### Searching among crystals of space group Cm that contain nitrogen for a target minimum direct gap

Here the question was which of 14 crystals of space group Cm that contain nitrogen reaches a minimum direct gap of 2.66 eV, to within 0.09 eV. The candidates were done one after another with PBEsol in Quantum ESPRESSO. Before these calculations, the structures were relaxed with PBE, which is a different method from the one used for the values here. For each candidate, the mean atomic mass is already known, as listed below.

| candidate | mean atomic mass (u) |
|---|---|
| Al2InN3 | 35.13 |
| Sc3AlB2N6 | 22.29 |
| Sc4InB2N7 | 29.59 |
| AlGaInN3 | 42.26 |
| YAl3N4 | 28.23 |
| SiGeN2O | 28.95 |
| Sc5GaN6 | 31.55 |
| YAl4GaN6 | 29.22 |
| MgGe2PbN4 | 54.10 |
| AlBN2 | 16.45 |
| ScAl2GaN4 | 28.08 |
| ScInN2 | 46.95 |
| Al7InP4N4 | 30.23 |
| GaAlN2 | 31.18 |

The choice is guided by earlier results for crystals of space group Cm that contain nitrogen: in those, a higher mean atomic mass mostly came with a smaller minimum direct gap.

The first candidate is Sc3AlB2N6, and its minimum direct gap comes out at 1.58 eV.

Since the value falls short, the next candidate is AlBN2, whose mean atomic mass of 16.45 u is lower. The result is 2.72 eV.

This is close enough to the target of 2.66 eV, so the search ends here, after two runs.